My question here is simple: what biaxial strain in its plane brings the minimum optical phonon frequency of WMoS4 (single layer) to 130.62 cm⁻¹, give or take 0.10 cm⁻¹? To find out, I ran PET-MAD-S 1.6+D3(BJ) calculations in UPET 0.3.1. I could only run the calculations at 0, +1.5, +3 and +6 %, so the answer has to come from those settings.

My first run, at 0 %, gives 144.06 cm⁻¹.

At the edge of the available range, the first setting gives a value above the target. The search is thus restricted to one side. Setting +3 % is tried next and yields 130.93 cm⁻¹.

Still not there, although the trend is right. A step further, to +6 %, gives 130.59 cm⁻¹.

Since this is within the tolerance, there was no need for another run.

By interpolation between the runs, 130.62 cm⁻¹ itself lies at about +5.74 %.